The question for TiRu (CsCl type) is at which pressure its shear modulus reaches 129.5 GPa, within 0.6 GPa. We are answering it with PBEsol calculations in Quantum ESPRESSO. The available settings are 0, 3, 6 and 9 GPa, and nothing in between can be run.

First up is the run at 0 GPa, which gives 117.1 GPa. A value that is too low from the very end of the range narrows things down to one side. Our next run therefore used 3 GPa, and it returned 121.6 GPa.

From the last two points, a straight line hits the target at roughly 8.3 GPa. The closest setting on offer is 9 GPa, with a result of 129.7 GPa. That result falls inside the tolerance, which completes the search.

Here are all the runs so far, in the order they were made.

```
pressure (GPa)  shear modulus (GPa)
0                             117.1
3                             121.6
9                             129.7
```